For AlIn2Cu3O6 (P-3m1), which biaxial strain in the (10-10) plane gives a mean nearest-neighbour distance of 1.926 Å? A result within 0.001 Å counts. We find out with SevenNet-l3i5 in SevenNet. Only a fixed set of settings can be run: -1, -0.5, 0, +0.5 and +1 %.

We start at 0 %. The result is 1.922 Å. The last value was too low. Since stretching a crystal usually moves its atoms apart, the right move is toward +1 %. The result there is 1.930 Å. Using a straight line through the last two runs, we expect the target near +0.50 %. The closest setting is +0.5 %, and it gives 1.926 Å. This is close enough to the target of 1.926 Å, and we stop after three runs.

Here are all the runs from above, in the order in which they were done.

```
strain (%)  mean nearest-neighbour distance (Å)
0                                         1.922
1                                         1.930
0.5                                       1.926
```